Goal: a mean nearest-neighbour distance of 2.993 Å, within 0.030 Å, among 11 crystals with the fluorite structure. The mean nearest-neighbour distance comes from HSE06 calculations in VASP, one candidate at a time. The candidates and their known mean atomic masses are:

```
candidate,mean atomic mass (u)
CeO2,57.4
ZrO2,41.1
SiO2,20.0
CdF2,50.1
PtSi2,83.8
NiSi2,38.3
GeSn2,103.3
BaBr2,99.0
PbF2,81.7
CaH2,14.0
CoSi2,38.4
```

Earlier results for crystals with the fluorite structure show that those with a higher mean atomic mass mostly have a larger mean nearest-neighbour distance. This guides the choice of the next candidate.

First candidate: PbF2, with a mean nearest-neighbour distance of 2.577 Å.

Too low, so I pick GeSn2, whose mean atomic mass is higher at 103.3 u. Its result is 3.000 Å.

That matches the target of 2.993 Å, and the search stops after two runs.